For GaB2PN2 (I-4m2), the biaxial strain in the (001) plane giving a volume per atom of 9.79 Å³, within 0.02 Å³, was sought. The runs used PBEsol in CP2K. Runs were available for 0, +1.2, +2.4 and +3.6 %, and only for these.

Starting at 0 %, the calculation returned 9.64 Å³. +2.4 % was run next and gave 9.95 Å³. It lay on the side indicated by physics, since stretching a crystal usually gives it more volume and the value so far had been too low. The straight line through the last two points crossed the target at about +1.2 %. At +1.2 %, the nearest setting, the result was 9.79 Å³. This lay close enough to 9.79 Å³, and the search was ended after three runs.